Effect of biaxial strain in the plane normal to [001] on the volume per atom of Hf (hcp)

The search determines the biaxial strain in the plane normal to [001] at which the volume per atom of Hf (hcp) reaches 21.42 Å³ to within 0.10 Å³, using r2SCAN calculations in the unnamed code. The computed data cover only the settings -4.54, -3.36, -2.42, -0.85, -0.68, -0.65, -0.48, 0, +0.51, +0.64, +0.7 and +3.34 %.

Initially, at 0 %, the value is 22.35 Å³. The value so far is too high. Since stretching a crystal usually gives it more volume, the next run uses −0.48 %, which gives 22.22 Å³.

A straight line through the last two runs reaches the target at about −3.434 %, and the nearest available setting, −3.36 %, gives 21.36 Å³. As this lies within the tolerance, no further runs are needed. The search took three runs.